The target is a mean nearest-neighbour distance of 1.9391 Å for ScAlO3 (R32), within 0.0010 Å. The corresponding biaxial strain in the (11-20) plane is located by a sequence of MACE-MPA-0+D3(BJ) calculations in MACE. Calculations can be carried out only at -1.5, -0.75, 0, +0.75 and +1.5 %.

The initial run is made at 0 % and yields 1.9584 Å. The current value is too high. It is known that stretching a crystal usually moves its atoms apart. The search therefore moves to -1.5 %, which yields 1.9387 Å.

The target is reached at -1.5 %, where the value is 1.9387 Å. In total, two runs were required. Interpolation between the runs places the setting for exactly 1.9391 Å at about -1.470 %.